**The elastic constant C12 of crystals of space group I4/mmm: locating a target value**

This example searches among 13 crystals of space group I4/mmm. The goal is an elastic constant C12 of 89 GPa, within 10 GPa. Each run calculates one candidate with SevenNet-l3i5 in SevenNet.

Earlier calculations give the formation energy of each candidate. They are listed below.

```
candidate   formation energy (eV/atom)
Co2Pt3Si10                       -0.49
CoNi3                             0.00
Ni3Os                             0.10
Ta3NbAl4                         -0.30
TiTa2Mo2C5                       -0.43
Sc4AlN5                          -1.74
Li5Br4Cl                         -1.66
Na2BeO2                          -1.80
Cs2CdF4                          -2.57
Ni9Sn2Sb                         -0.19
Sc2GaN3                          -1.30
Na2PbO2                          -0.97
YScIn2N4                         -0.74
```

Earlier results for crystals of space group I4/mmm show that those with a higher formation energy mostly have a higher elastic constant C12. We use this to choose the next candidate.

1. Start with Na2BeO2. Its elastic constant C12 is 17 GPa.
2. The value is below the target. The next candidate should have a higher formation energy. We take Sc2GaN3, whose formation energy is -1.30 eV/atom. The result is 85 GPa.

This is the crystal sought. We found it after two runs.